This section searches 12 crystals of space group R-3 for a density of 6.8 g/cm³ within 0.1 g/cm³. Each candidate is calculated in turn with r2SCAN in GPAW. We start from the known mean atomic mass of the candidates, listed below.

```
candidate  mean atomic mass (u)
Mg3WO6                       35
TlSbO3                       75
CaZnC2O6                     23
LiNbO3                       30
CuSnO3                       46
LiSbF6                       30
W6Mo                        171
Sr3WO6                       54
Ba3WO6                       69
LiBiF6                       41
MgGeO3                       29
Ca3WO6                       40
```

For crystals of space group R-3, earlier results link a higher mean atomic mass to a mostly higher density, and the search relies on this link. We calculate LiBiF6 first and obtain 5.1 g/cm³. This is too low, so we turn to a crystal with a higher mean atomic mass: Sr3WO6, with 54 u, which gives 5.6 g/cm³. From a linear estimate through the last two results, the target lies at a mean atomic mass of about 85 u. The closest remaining crystal, TlSbO3 (75 u), gives 6.8 g/cm³. With this value within the tolerance, the search has found its crystal after three runs.